## Search of crystals of space group Cm that contain arsenic for a specified value of formation energy

This section describes a search among 15 crystals of space group Cm that contain arsenic for one whose formation energy equals -0.3014 eV/atom, within 0.0200 eV/atom. Each candidate is calculated individually with PBE in Quantum ESPRESSO.

The mean nearest-neighbour distance of each candidate is known from earlier calculations and is listed below.

```
candidate      mean nearest-neighbour distance (Å)
Al5Ga2As6P                                   2.456
Ga5AsP4                                      2.393
Al5In2As6P                                   2.483
Bi7As3                                       2.873
Al4In2As5P                                   2.470
Ga4As3P                                      2.437
Sb4As2PNF2                                   2.216
Al4AsP3                                      2.392
Ga2In3As5                                    2.565
Al3Ga2Sb2As3                                 2.529
In8SbAsP6                                    2.598
Al2Ga2InAs2P3                                2.419
Al5GaInAs6P                                  2.469
AlIn2As2P                                    2.486
Al6AsN5                                      1.952
```

Earlier results for crystals of space group Cm that contain arsenic show that those with a larger mean nearest-neighbour distance mostly have a higher formation energy. This relation is used to guide the choice of candidates.

The first calculation is carried out for Al2Ga2InAs2P3 and yields a formation energy of -0.4243 eV/atom. This is too low, so a crystal with a larger mean nearest-neighbour distance is chosen next: Al3Ga2Sb2As3, with a mean nearest-neighbour distance of 2.529 Å. It gives -0.3006 eV/atom. This is the crystal that was sought, and the search concludes here.